Using SIESTA with PBEsol, we search for the share of Na replaced by Li at which NaScNCl (R3m) has a volume per atom of 15.3 Å³, to within 0.1 Å³. Runs can be done at 0, 33.3, 66.7 and 100 %, but not at any setting in between or beyond.

Our starting point is 0 %, which gives 15.8 Å³.
The value from the first run, taken at one end of the settings, is too high. Settings on one side are all that is left to try. Next comes 66.7 %, giving 14.7 Å³.
A straight line through the last two runs reaches the target at about 30 %. The nearest available setting is 33.3 %, which gives 15.3 Å³.
This result is close enough, so no further runs are needed.